This search runs through 14 crystals of space group F-43m that contain silver one at a time, calculating the shear modulus with MACE-MPA-0 in MACE, until one gives 65.47 GPa within 2.00 GPa.

The table lists the mean nearest-neighbour distance of every candidate, taken from earlier calculations.

```
candidate,mean nearest-neighbour distance (Å)
AlAgRhRu,2.6847
TiAgRhRu,2.7074
NiAg2Sn,2.8099
Ag2PdSn,2.8731
NiCuAgSn,2.7144
MgAg4Sn,2.9473
LiInAgPd,2.8121
CoAg2Sn,2.7990
MnAgPtPb,2.8892
ErNi4Ag,2.5918
Ni4CuAgTe8,2.5962
LiGaAgPt,2.7219
MnAlAgPt,2.7141
LiAgPtSn,2.8166
```

The choice of the next candidate follows a trend from earlier results for crystals of space group F-43m that contain silver: where the mean nearest-neighbour distance is larger, the shear modulus is mostly lower.

The calculation for Ag2PdSn comes first and yields 13.69 GPa. This is too low, so the next candidate has a smaller mean nearest-neighbour distance: ErNi4Ag, with 2.5918 Å. It gives 64.54 GPa. The search ends with this crystal.